To identify the share of Se replaced by Bi giving a density of states near the Fermi level of 0.45 states/eV per atom (tolerance 0.01 states/eV per atom) for ZrTiSe4 (P2/m), we performed LDA calculations in GPAW 26.7.0 at several settings. The atomic positions and cell parameters used were those obtained from a previous r2SCAN+D3(BJ) relaxation. Runs are available at 0, 6.25, 12.5 and 25 % and at no other settings.

Starting at 25 %, we obtain 0.56 states/eV per atom. Since the first run was made at an extreme setting and the value obtained was too high, the remaining settings all lie on one side. Of these, 12.5 % is the next, and it gives 0.45 states/eV per atom. This lies within the tolerance, and the search ends here.